At which pressure does the volume per atom of Si5Ge3 (P-43m) reach 20.629 Å³, within 0.020 Å³? This is answered by calculations with Tersoff in LAMMPS 22 Jul 2025. We can perform runs at 0, 0.5, 1, 1.5 and 2 GPa, but at no other settings.

Starting at 0 GPa, the result is 20.954 Å³. Because pressure lowers the volume per atom, a result that is too high tells us which side to search next. The protocol takes 0.5 GPa and obtains 20.838 Å³. From the last two results a linear estimate of 1.40 GPa follows. The nearest available setting to this is 1.5 GPa, which gives 20.616 Å³. The deviation from the target is now within the tolerance. The search therefore ends after three runs.